## Selecting a crystal from the crystals that contain vanadium by its transverse speed of sound

To find a crystal among 14 crystals that contain vanadium with a transverse speed of sound of 2.429 km/s (within 0.100 km/s), candidates were calculated one after another at the SevenNet-l3i5 level using SevenNet 0.13.0.

For each candidate, the table below gives the volume per atom obtained in earlier calculations.

| candidate | volume per atom (Å³) |
|---|---|
| V3Rh5 (Amm2) | 13.872 |
| NbV2B6 (R-3m) | 8.468 |
| Ti2VWSi4 (Pmm2) | 14.559 |
| ZrVC2 (P4/mmm) | 11.280 |
| VAl3O6 (R-3) | 9.245 |
| TiV3O8 (C2/m) | 10.425 |
| TiV3CoPd3Si4 (Pm) | 13.867 |
| HfTiVN3 (P3m1) | 9.921 |
| V2NiPt5Si8 (Pm) | 14.418 |
| TiVSi4 (F222) | 13.284 |
| V2FeRu (P4/mmm) | 12.761 |
| NbVSi3C5 (P3m1) | 11.424 |
| Ta3Nb4VN8 (Cm) | 10.838 |
| TiVC2 (Fd-3m) | 9.560 |

For crystals that contain vanadium, earlier results indicate that the transverse speed of sound is mostly lower where the volume per atom is larger. We use this to guide the choice.

The first candidate is NbVSi3C5, with a calculated transverse speed of sound of 4.000 km/s. As the result is too high, V2NiPt5Si8 was taken next because of its larger volume per atom, 14.418 Å³, and it gives 2.310 km/s. On a linear estimate from the two most recent results, the target corresponds to a volume per atom near 14.207 Å³. The closest remaining candidate is V3Rh5, at 13.872 Å³. Its result is 1.985 km/s. This result for V3Rh5 goes against the rule of thumb, moving away from the target, and so the volume per atom cannot be all that matters. As the result is too low, V2FeRu was taken next because of its smaller volume per atom, 12.761 Å³, and it gives 2.498 km/s. As this value agrees with 2.429 km/s within the tolerance, this is the crystal sought, and the search ends here.